## Finding the strain along [11-20] under uniaxial stress that gives TaPb2BiO6 (R-3) a chosen transverse strain

At which strain along [11-20] under uniaxial stress does the transverse strain of TaPb2BiO6 (R-3) reach −0.4 %, within 0.1 %? Calculations with PBE in CP2K answer this. The choice is limited to -2, -1, +1 and +2 %, since runs are possible only there.

The first result, at +2 %, is −0.7 %. So far the result is too low, and a crystal that is stretched in one direction usually shrinks across it. The search therefore continues with +1 %, giving −0.4 %. The result is within the tolerance, and no further run is needed.